The aim is to find the share of Se replaced by Te at which CdSe (zinc blende) attains a maximum zone-centre vibration frequency of 179.4 cm⁻¹, to within 2.0 cm⁻¹. Calculations with PBEsol in GPAW provide the answer. Only the settings 0, 25, 50, 75 and 100 % enter the calculations, so the answer must come from among them.

The search starts at 0 %, where the result is 184.3 cm⁻¹.

With the first run at the edge of the range and its value too high, every remaining candidate lies on one side. The search turns to 50 % and obtains 173.9 cm⁻¹.

A linear estimate places the target at about 24 %. Taking the nearest available setting, 25 %, we obtain 178.4 cm⁻¹.

This meets the target of 179.4 cm⁻¹ within the tolerance, so no further runs are needed.